**Search over share of Zn replaced by Cd for a chosen lattice parameter a of ZnO (wurtzite)**

The aim is to find the share of Zn replaced by Cd that brings the lattice parameter a of ZnO (wurtzite) to 3.2416 Å, with a tolerance of 0.0200 Å. Runs were done with r2SCAN+SOC in the unnamed plane-wave code. Only a fixed set of settings can be used for the runs, namely 0, 33.3, 50, 83.3 and 100 %.

Starting at 50 %, the result is 3.4310 Å. Too high a value is obtained. To find the direction, a further run was made at 100 %, with a result of 3.6511 Å. A linear estimate from the last two runs puts the target at about 7 %. The closest setting available, 0 %, was used and gives 3.2352 Å. That lies within the tolerance, and no further runs were needed.